We look for a crystal with a formation energy of -2.10 eV/atom, allowing 0.09 eV/atom. There are 9 candidates, all crystals that contain hafnium. The calculations use PBEsol in SIESTA, one candidate at a time. Earlier calculations provide the volume per atom. The table shows it for each candidate.

| candidate | volume per atom (Å³) |
|---|---|
| HfTiV2Si8 (Cm) | 13.9 |
| HfSnS4 (P-4m2) | 21.0 |
| BaHfAl2O6 (P4/mmm) | 10.4 |
| HfWSi4Sn2O16 (P-4m2) | 10.9 |
| Hf3TiCN3 (I4mm) | 11.2 |
| Hf3Nb2Mo3N8 (Pm) | 10.7 |
| Hf2Ti3N5 (I4/mmm) | 10.3 |
| ZrHfN2 (P-6m2) | 11.7 |
| ZrHf2SnO8 (C2/m) | 10.9 |

Earlier results for crystals that contain hafnium help here. In these, the formation energy is mostly higher when the volume per atom is larger.

We begin with HfTiV2Si8 and get -0.51 eV/atom. The value is too high. A smaller volume per atom should help, so we try Hf2Ti3N5 (10.3 Å³). It gives -2.14 eV/atom. So this is the crystal we wanted. It meets -2.10 eV/atom.